**Identifying a crystal with a target elastic constant C33 among crystals that contain calcium**

Which of 13 crystals that contain calcium has an elastic constant C33 of 255.4 GPa, within 10.0 GPa? We calculated the elastic constant C33 with MACE-MPA-0 in MACE, one candidate at a time. The following table gives the mean nearest-neighbour distance of the candidates, taken from earlier calculations.

| candidate | structure | mean nearest-neighbour distance (Å) |
|---|---|---|
| Ca2TiSiO6 | P4/mmm | 1.9799 |
| CaTeO4 | P6_222 | 1.9340 |
| CaZnO2 | P3m1 | 2.0630 |
| CaOsS3 | I4/mcm | 2.4882 |
| Ca2CuAsO4 | P4/mmm | 2.1398 |
| Ca8MgCdSe10 | P3m1 | 2.8516 |
| BaSrCa2Sb2O | I4mm | 2.8388 |
| CaEuTi2O6 | P4/mmm | 2.1169 |
| CaCd2SbP | P3m1 | 2.8300 |
| CaMoSnO6 | P312 | 2.0256 |
| Ca3ZrAs2C | P-6m2 | 2.6708 |
| BaCaHg2O4 | P4/mmm | 2.3690 |
| CaCoNiP2 | I-4m2 | 2.4039 |

Earlier results establish a tendency within crystals that contain calcium: those with a larger mean nearest-neighbour distance mostly have a lower elastic constant C33. The candidates were chosen with this in mind.

The first candidate, BaSrCa2Sb2O, gives an elastic constant C33 of 77.8 GPa.

The value lies below the target. The next candidate, CaEuTi2O6, has a smaller mean nearest-neighbour distance of 2.1169 Å and gives 325.3 GPa.

Linear estimation from the two most recent results points to a mean nearest-neighbour distance of about 2.3208 Å. Among the remaining crystals, BaCaHg2O4, with 2.3690 Å, is closest and gave 118.0 GPa.

A straight line through the two most recent results meets the target at a mean nearest-neighbour distance near 2.2019 Å. The nearest remaining candidate, Ca2CuAsO4 with 2.1398 Å, gives 129.0 GPa.

The search concluded without a match. On the basis of the results obtained and the rule that guided the selection, the desired crystal should have a mean nearest-neighbour distance between 2.1169 Å and 2.1398 Å, but none of the untried candidates falls within this interval. The closest result was that of CaEuTi2O6, at 325.3 GPa.